Runs with SevenNet-l3i5 in SevenNet determine the strain along [100] under uniaxial stress at which Sr2NbRuO6 (P4/mmm) has a volume per atom of 13.09 Å³, within 0.01 Å³. Only the settings -4.5, -3, -1.5 and 0 % are available for this search.

A first run at 0 % returns 13.18 Å³. The current value is too high. It is known that stretching a crystal usually gives it more volume. This points the search to -1.5 %, and the run there gives 13.09 Å³. This meets the target of 13.09 Å³ within the tolerance, so no further run follows.